At which biaxial strain in the (001) plane does ZrTiO4 (I-4m2) reach a minimum direct gap of 2.486 eV, within 0.008 eV? PBEsol calculations in SIESTA answer this. The calculations can be run at -1, 0, +1 and +2 % and at no other setting.

At 0 %: 2.537 eV. Too high, but which way to go is not yet known. At -1 %: 2.607 eV. The last two runs, joined by a straight line, point to about +0.7 %. At +1 %, the closest available, the result is 2.483 eV. This is within the tolerance of the target, so the search ends.